Among 13 crystals of space group C2, is there one whose band gap comes to 0.9 eV, within 0.2 eV? The band gap of each candidate is worked out in turn, using r2SCAN in VASP. The crystal structures had already been relaxed with PBE before these calculations were made. The mean atomic mass of each candidate is already known, and is listed below.

| candidate | mean atomic mass (u) |
|---|---|
| CdSi2GeO7 | 32.1 |
| TiSi2O6 | 22.2 |
| Cu3Au7 | 156.9 |
| GaIn10Sn | 111.4 |
| Al2Ga3In3P8 | 53.5 |
| Al3As2PO12 | 25.2 |
| HfAg4SnPb2Se8 | 110.9 |
| CdSi2SnO7 | 36.3 |
| Ge2Se3S | 69.0 |
| Si3GeC2 | 30.2 |
| CdSi2PbO7 | 44.3 |
| Sc3Ga2InN6 | 39.4 |
| TiWBi2O8 | 64.8 |

Previous results for crystals of space group C2 suggest a useful rule: where the mean atomic mass is higher, the band gap is mostly smaller. The search makes use of this.

The search opens with CdSi2GeO7, and the result is 3.5 eV.

The last result is too high. Going to a higher mean atomic mass means HfAg4SnPb2Se8, with 110.9 u, and its result is 0.9 eV.

With that result, the search has found its crystal, after two runs.